## The biaxial strain in the (010) plane that brings Cu8SbAs3 (Amm2) to a chosen density

Which biaxial strain in the (010) plane puts the density of Cu8SbAs3 (Amm2) at 8.213 g/cm³, allowing 0.008 g/cm³ either way? Runs with r2SCAN in VASP 6.6.1 provide the answer. Runs were possible at a fixed set of values, namely -1, -0.5, 0, +0.5 and +1 %.

At 0 %, the first calculation yields 8.129 g/cm³. A known effect guides the next step: stretching a crystal usually lowers its density. The value so far is too low. So the search moves to −1 %. That run gives 8.210 g/cm³. This meets the target closely enough, and the search ends.